At what pressure does the volume per atom of CsPbHCO3 (P-6m2) come to 17.25 Å³, within 0.09 Å³? This is answered by calculations with PET-OMat-S, carried out in UPET 0.3.1. The settings covered by the runs are 0, 1.5, 3 and 4.5 GPa. No other settings can be checked with this data.

Starting at 0 GPa, the calculation gives 18.54 Å³.
So far the value is too high. It is known that pressure lowers the volume per atom. This points to 3 GPa as the next setting, and the run there gives 17.20 Å³.
That lies close enough to the target of 17.25 Å³, so no further runs are needed.
For exactly 17.25 Å³, interpolation between the runs gives a setting of about 2.89 GPa.